## Target minimum direct gap of ZnCdO2 (R3m): scan over thickness of a film with (11-20) faces

The aim was to find the thickness of a film with (11-20) faces at which the minimum direct gap of ZnCdO2 (R3m) reached 0.88 eV, within 0.02 eV. This was answered with PBEsol calculations in VASP 6.6.1. No runs were possible between or beyond the listed settings, which were 5, 6.7, 8.4 and 10.1 Å.

The search began at 5 Å, which gave 1.07 eV. With the first run already at the end of the available settings and its result too high, only one side was left to search. The run at 8.4 Å followed and gave 0.76 eV. With the target between the values at 5 Å and 8.4 Å, the next run was placed at 6.7 Å. It gave 0.89 eV. With this the target was reached within the tolerance. The search took three runs in total.